Search over pressure for a target density of states near the Fermi level in ReCl6 (R-3)

This section follows a search for the pressure that brings the density of states near the Fermi level of ReCl6 (R-3) to 0.45 states/eV per atom, with a tolerance of 0.01 states/eV per atom, based on r2SCAN runs in VASP 6.6.1. Before these calculations, all structures were relaxed with r2SCAN+rVV10. Runs are available at 0, 2, 4 and 6 GPa and at no other settings, which means the setting in question can only be one of these.

Starting at 0 GPa, the calculation gives 0.51 states/eV per atom.

With the first run placed at an extreme setting and its result too high, the remaining choices all lay on one side of it. The search therefore continued with 4 GPa, and the result there was 0.41 states/eV per atom.

Drawing a straight line through the two most recent points puts the target at roughly 2.4 GPa, and the run at 2 GPa, the nearest available setting, yields 0.45 states/eV per atom.

The result is within the tolerance of the target, which concludes the search.